YTaO4 (P2/c): finding the biaxial strain in the (001) plane that gives the wanted volume per atom

At what biaxial strain in the (001) plane does the volume per atom of YTaO4 (P2/c) reach 11.762 Å³, within 0.020 Å³? We answer this with PBEsol calculations in VASP. Only a fixed set of settings can be run: -2.25, -1.5, -0.75 and 0 %.

The first try is at -0.75 %, and it gives 11.991 Å³. With the value too high, we look to what we know: stretching a crystal usually gives it more volume. This points to -1.5 %, which gives 11.871 Å³. A straight line through the last two points meets the target at roughly -2.18 %. So we try -2.25 % next. The result is 11.754 Å³. Good, that is within the tolerance. No more runs are needed.